The search concerns which of 14 films that contain phosphorus has an ionisation energy of 7.7 eV to within 0.1 eV. Candidates are evaluated one by one using PBE in GPAW with local orbitals. Earlier calculations provide the band gap of every candidate, and these values are collected below.

| candidate | crystal structure | film | band gap (eV) |
|---|---|---|---|
| Mg2PBr(11-20) | R3m | 16.9 Å | 0.788 |
| ZnGeAsP(11-20) | R3m | 8.0 Å | 0.261 |
| AlIn2AsP2(100) | Imm2 | 4.2 Å | 1.963 |
| CdSnBiP(11-20) | R3m | 4.5 Å | 0.823 |
| BP(11-20) | R-3m | 6.4 Å | 0.425 |
| In6BiSb3P2(11-20) | – | 7 Å, P at the surface | 0.429 |
| Al2AsP(11-20) | P3m1 | 4.0 Å | 2.108 |
| AlInAsP(11-20) | R3m | 8.2 Å | 1.391 |
| BeGeAsP(11-20) | R3m | 3.8 Å | 1.234 |
| InP(10-10) | wurtzite | 14.5 Å | 0.903 |
| LiBeP(100) | P4/nmm | 9.0 Å | 1.620 |
| ScPO4(110) | I4_1/amd | 9.4 Å | 3.919 |
| AlInSbP(11-20) | P3m1 | 8.6 Å | 1.253 |
| B2PN(11-20) | R3m | 5.8 Å | 1.193 |

Candidates are selected on the basis that, for films that contain phosphorus, earlier results mostly link a larger band gap with a higher ionisation energy.

A value of 5.4 eV is obtained for AlIn2AsP2(100), the first candidate.

A larger band gap is sought next because the value is too low, and ScPO4(110), with a band gap of 3.919 eV, gives 7.7 eV.

The target of 7.7 eV is thus met by this crystal, and no further candidates were examined.